Matching a desired electron affinity within films with (001) faces

This study searches 11 films with (001) faces for an electron affinity of 2.0 eV within 0.1 eV. Each candidate is evaluated in turn with HSEsol as implemented in VASP 6.6.1. All structures had been optimised with PBEsol before the present calculations.

For each candidate, the band gap is already available from earlier calculations and is reported below.

```
candidate      crystal structure                     film  band gap (eV)
LiCl(001)              rock salt                    7.6 Å            7.0
In3Tl2I5(001)                  –  12 Å, Tl at the surface            2.0
PbF2(001)             P2_12_12_1                   12.1 Å            5.4
SiGe(001)                   Pmma         16.6 Å, H-capped            1.4
InI(001)                       –  12 Å, In at the surface            2.0
SnTe(001)              rock salt                    9.4 Å            0.5
TaAlSeO3(001)                  –  10 Å, Se at the surface            1.9
SnF2(001)             P2_12_12_1                   12.3 Å            4.4
PbS(001)               rock salt                   11.8 Å            1.7
Sr3Pb2S5(001)                  –  15 Å, Pb at the surface            1.9
RhAsTe(001)                P2_13                   12.3 Å            0.5
```

Among films with (001) faces, previous calculations show that a larger band gap generally accompanies a smaller electron affinity. The selection is informed by this correlation.

The initial calculation, for TaAlSeO3(001), returns an electron affinity of 4.7 eV. Since the result lies above the target, the next candidate should have a larger band gap. The choice is LiCl(001) (7.0 eV), giving 1.0 eV. A straight line through the last two results places the target at a band gap of about 5.6 eV. Of the remaining candidates, PbF2(001) (5.4 eV) comes closest and gives 2.0 eV. This crystal therefore meets the criterion of 2.0 eV, and the search concludes after three runs.